Determination of the thickness of a film with (110) faces at which ZnSe (zinc blende) attains a target minimum direct gap

The aim was to find the thickness of a film with (110) faces for which the minimum direct gap of ZnSe (zinc blende) equals 1.540 eV to within 0.040 eV. To this end, PBE calculations were run with GPAW. Calculations can be performed only at the following settings: 4.1, 8.1, 12.2 and 16.2 Å.

Initially, 4.1 Å was used, and 2.397 eV was obtained. A value above the target was obtained in the first run, which used a setting at one end of the range. The search is therefore continued on the one remaining side, with 8.1 Å. The result is 1.853 eV. The last step went in the right direction but not far enough. The next run was therefore made further on, at 12.2 Å, and gave 1.652 eV. The direction of the last step was correct, but a larger change was required. At 16.2 Å, 1.537 eV was obtained. The target of 1.540 eV is thus met within the tolerance, and the search is ended after four runs.

The runs are summarized below in chronological order.

| thickness (Å) | minimum direct gap (eV) |
|---|---|
| 4.1 | 2.397 |
| 8.1 | 1.853 |
| 12.2 | 1.652 |
| 16.2 | 1.537 |